Goal: find a crystal among 11 crystals of the Cu3Au type with a Debye temperature of 125 K ± 9 K. Each candidate gets its own PET-OMAD-S run in UPET. We already have the volume per atom for all candidates from earlier calculations:

| candidate | volume per atom (Å³) |
|---|---|
| Pt3Ge | 14.954 |
| ZrHg3 | 20.674 |
| CuPd3 | 13.809 |
| NaZn3 | 16.753 |
| PtRu3 | 13.705 |
| Pt3Rh | 14.609 |
| Ag3Pd | 16.030 |
| YSn3 | 25.064 |
| AgPd3 | 15.000 |
| AuPd3 | 15.122 |
| TiPd3 | 14.456 |

For crystals of the Cu3Au type, previous results show the Debye temperature is mostly lower where the volume per atom is larger. We use this to pick the next candidate.

The first run is for AgPd3: 259 K. Too high. Going to a larger volume per atom, I picked ZrHg3 (20.674 Å³), which gives 180 K. The last two results, joined by a straight line, point to a volume per atom of about 24.624 Å³. Among the candidates left, YSn3 is nearest, with 25.064 Å³, and gives 128 K. So this crystal is the one, and no further candidates need checking.